### Selecting a crystal from crystals of three elements by its minimum direct gap

This section asks which of 10 crystals of three elements reaches a minimum direct gap of 3.36 eV, to within 0.08 eV. Candidates are calculated one by one with LDA in VASP 6.6.1. Each crystal structure had first been relaxed using rVV10.

For all candidates, the mean atomic mass is known in advance. It is listed in the following table.

```
candidate,structure,mean atomic mass (u)
AlBN2,C2/m,16.5
AlBN2,Amm2,16.5
SrSnBr4,P4/nmm,87.7
MgH6C2,P2_1/c,6.0
MgGeO2,P4/nmm,32.2
Cd3PbO4,I4mm,76.1
Sc2TeSe2,R-3m,75.1
WMoO6,Pm,47.0
WMoO6,Pmn2_1,47.0
GeSnO2,P4/nmm,55.8
```

Earlier results for crystals of three elements point to a relation between mean atomic mass and minimum direct gap. A higher mean atomic mass mostly comes with a smaller minimum direct gap. The search is guided by this relation. The first calculation is for WMoO6 (Pmn2_1). It yields a minimum direct gap of 2.18 eV. Being below the target, this calls for a candidate with a lower mean atomic mass. AlBN2 (C2/m), at 16.5 u, gives 2.83 eV. Since the result is too low, MgH6C2 is chosen next for its lower mean atomic mass of 6.0 u. It yields 3.35 eV. The target was 3.36 eV, and this result lies within the tolerance. This crystal is therefore the one that was sought.